Runs with LDA in CP2K were carried out on Ga2O3 (C2/m) to find the biaxial strain in the (001) plane that gives a mean nearest-neighbour distance of 1.8547 Å, within 0.0010 Å. Calculations can be carried out only at the following settings: -2, -1, 0, +1 and +2 %.

A first run was made at 0 %, giving 1.8596 Å. It is known that stretching a crystal usually moves its atoms apart. As the current value is too high, -2 % is chosen for the next run, and a value of 1.8493 Å is obtained. According to a straight line through the last two points, the target lies at about -1.0 %. A run at the nearest setting, -1 %, yielded 1.8544 Å. The value is accepted, since it falls within the tolerance of the target. The search ends after three runs.